We want the pressure at which Al2O3 (C2/m) has a lattice parameter a of 11.634 Å, with a tolerance of 0.020 Å. Each run is a PBEsol calculation in SIESTA. For this question, the set of allowed settings is fixed: 0, 2.5, 5 and 7.5 GPa.

The first run, at 0 GPa, gives 11.791 Å. The next run uses 2.5 GPa and gives 11.715 Å. This choice follows from two facts: the value so far is too high, and pressure usually shortens the lattice parameters. A linear estimate from the last two runs puts the target near 5.2 GPa. We use the closest available setting, 5 GPa. It gives 11.625 Å. This result is within the tolerance, and the search ends after three runs.

The runs described in this section appear in the table below, in the order in which they were carried out.

```
pressure (GPa)   a (Å)
0               11.791
2.5             11.715
5               11.625
```